Task: find the thickness of a film with (100) faces that gave Co2Sb (P4/nmm) a net spin moment per atom of 0.82 μB, to within 0.01 μB. The calculations were done with LDA in SIESTA 5.4.2. The structures used here had first been relaxed with a different method, PBEsol. The available settings were 3.7, 5.6, 7.4 and 9.3 Å, and no calculations were made between or beyond them.

The search started with a run at 5.6 Å, which gave 0.74 μB. As the first value was too low and its trend unknown, a second run was made at 7.4 Å, which gave 0.68 μB. The result had moved away from the target, so 3.7 Å, on the opposite side, was tried next, with 0.83 μB as the result. With the result inside the tolerance around the target of 0.82 μB, the search finished after three runs.

Each of the runs above appears in the table below, listed in the order of calculation.

```
thickness (Å)  net moment per atom (μB)
5.6                                0.74
7.4                                0.68
3.7                                0.83
```